Which of these 12 crystals of space group R-3 has an elastic constant C44 of 57 GPa? We accept anything within 5 GPa and check candidates one by one with PET-OMat-S+D3(BJ) calculations in UPET.

The table below lists the mean nearest-neighbour distance for each candidate, taken from earlier calculations.

```
candidate,mean nearest-neighbour distance (Å)
ZnSnS3,2.333
HgSnS3,2.506
HfSn2S6,2.567
ScInB2S6,1.964
BiSbI6,3.039
Al6MoO12,1.871
LuScB2S6,1.973
Al6TeO12,1.879
LaScB2S6,1.995
Cu2GeCl6,2.231
Na2SnTeO6,2.021
YScB2S6,1.979
```

We can use a trend from earlier results: among crystals of space group R-3, when the mean nearest-neighbour distance goes up, the elastic constant C44 mostly goes down. So when the elastic constant C44 should be lower, we pick a candidate whose mean nearest-neighbour distance is larger.

We begin with Al6MoO12. The calculation gives 135 GPa.

The result exceeds the target, so a larger mean nearest-neighbour distance is needed. ZnSnS3 has 2.333 Å and gives 6 GPa.

From the last two results, a straight line says we need a mean nearest-neighbour distance of roughly 2.150 Å. Among the remaining crystals, Cu2GeCl6 is nearest with 2.231 Å. Its result is 10 GPa.

With the value below the target, Al6TeO12 is tried next for its smaller mean nearest-neighbour distance of 1.879 Å. The result is 146 GPa.

Linearly, the last two results point to a mean nearest-neighbour distance near 2.109 Å. The closest candidate still open is Na2SnTeO6 at 2.021 Å, which gives 59 GPa.

That matches the target of 57 GPa, and we can stop after five runs.